## Finding a target maximum zone-centre phonon frequency without LO shift among crystals of space group Cmmm

The task: find, among 9 crystals of space group Cmmm, one with a maximum zone-centre phonon frequency without LO shift of 325.7 cm⁻¹, to within 20.0 cm⁻¹. Each candidate is calculated separately with LDA in VASP 6.6.1. Earlier calculations give the mean nearest-neighbour distance of each candidate:

<table>
<tr><th>candidate</th><th>mean nearest-neighbour distance (Å)</th></tr>
<tr><td>TiRe</td><td>2.6074</td></tr>
<tr><td>CrWSi4</td><td>2.5196</td></tr>
<tr><td>ZnAg3</td><td>2.7683</td></tr>
<tr><td>Ta2O5</td><td>1.9267</td></tr>
<tr><td>Sr3ZrTi2O9</td><td>2.0852</td></tr>
<tr><td>VW</td><td>2.5995</td></tr>
<tr><td>HfSiO4</td><td>1.8361</td></tr>
<tr><td>TiSi</td><td>2.5997</td></tr>
<tr><td>TiSnO4</td><td>1.9640</td></tr>
</table>

In crystals of space group Cmmm, mean nearest-neighbour distance and maximum zone-centre phonon frequency without LO shift mostly move in opposite directions: a larger mean nearest-neighbour distance goes with a lower maximum zone-centre phonon frequency without LO shift. Earlier results show this, and we use it here. For ZnAg3, the first candidate, the maximum zone-centre phonon frequency without LO shift is 213.1 cm⁻¹. Too low. We move to a smaller mean nearest-neighbour distance and pick TiSi, whose mean nearest-neighbour distance is 2.5997 Å. This gives 371.0 cm⁻¹. A straight line through the last two results puts the target at a mean nearest-neighbour distance of about 2.6481 Å. Of the remaining candidates, TiRe comes nearest (2.6074 Å). It gives 282.2 cm⁻¹. Result: no match. By the search rule and the data so far, the mean nearest-neighbour distance should lie between 2.5997 Å and 2.6074 Å. The remaining candidates all fall outside this range. Closest result: TiRe, with 282.2 cm⁻¹.